## Finding the pressure that gives WSiO5 (I4mm) a chosen minimum direct gap

The task: find the pressure at which WSiO5 (I4mm) has a minimum direct gap of 1.77 eV, within 0.02 eV. We calculate with PBEsol in VASP 6.6.1. Runs are available at 0, 5, 10, 15 and 20 GPa and at no other setting, so the answer must be one of these.

At 10 GPa, our first run yields 1.84 eV. The value lies above the target. A single run gives no direction, so we add a second run at 15 GPa, which gives 1.93 eV. If we draw a straight line through the last two results, it hits the target near 6.1 GPa. At 5 GPa, the nearest setting, we obtain 1.76 eV. We are now within the tolerance, so no further run is needed. The search takes three runs in total.

For reference, the table sets out all the runs so far, from first to last.

| pressure (GPa) | minimum direct gap (eV) |
|---|---|
| 10 | 1.84 |
| 15 | 1.93 |
| 5 | 1.76 |